The aim is to find, among 9 crystals with the rutile structure that contain oxygen, a crystal whose volume per atom is 12.3 Å³ to within 0.1 Å³. Each candidate is calculated in turn with PBEsol using VASP.

The mean atomic mass, known beforehand for all candidates, is given in the table below.

```
candidate  mean atomic mass (u)
MnO2                      28.98
Zr2O                      66.15
SnO2                      50.24
VO2                       27.65
SiO2                      20.03
CrO2                      28.00
IrO2                      74.74
TiO2                      26.62
HfO2                      70.16
```

In earlier results for crystals with the rutile structure that contain oxygen, those with a higher mean atomic mass have mostly had a larger volume per atom as well, and this guides the choice here. First up is TiO2, with a result of 10.3 Å³. That is too low, so the next candidate should have a mean atomic mass that is higher: MnO2, with 28.98 u. It gives 9.5 Å³. The result for MnO2 moved away from the target, against the rule of thumb, so the mean atomic mass is evidently not all that matters. The search continues regardless. Being too low, this calls for a candidate with a mean atomic mass that is higher. SnO2, at 50.24 u, gives 12.2 Å³. This is the crystal we were looking for, so the search stops here.